For IrRu (P4/mmm), the biaxial strain in the (001) plane is varied until the volume per atom equals 13.81 Å³ within 0.02 Å³. All runs use PBEsol in VASP. Runs are restricted to the settings 0, +0.75, +1.5 and +2.25 %.

First, 0 % is tried, giving 13.70 Å³. The value so far is too low. Since stretching a crystal usually gives it more volume, +0.75 % was run next. It gave 13.82 Å³. The target of 13.81 Å³ is met within the tolerance. The search is complete after two runs.